# Finding the pressure that gives Pt (fcc) a chosen density of states near the Fermi level

For Pt (fcc), we look for the pressure that gives a density of states near the Fermi level of 1.75 states/eV per atom (within 0.01 states/eV per atom). Calculations with AM05 in Quantum ESPRESSO will tell us. Keep in mind that we cannot pick any setting we like. Runs exist for 0, 5, 10 and 15 GPa and nothing else.

Run one, at 15 GPa, gives 1.65 states/eV per atom.

The first run sat at the edge of the available settings. Its result was too low, so every remaining candidate lies on one side. We try 5 GPa and get 1.72 states/eV per atom.

From a straight line through the last two results, we expect the target near 0.7 GPa. The nearest setting on offer is 0 GPa. There we get 1.77 states/eV per atom.

So the available settings are not fine enough. The target of 1.75 states/eV per atom falls between the results for 0 GPa and 5 GPa, two neighbours, and both miss. The closer result is for 0 GPa: 1.77 states/eV per atom. A linear estimate places the target at about 2.0 GPa.

For reference, the next table repeats each run from the text above, in the sequence in which the runs were carried out.

| pressure (GPa) | DOS within 0.2 eV of the Fermi level (states/eV per atom) |
|---|---|
| 15 | 1.65 |
| 5 | 1.72 |
| 0 | 1.77 |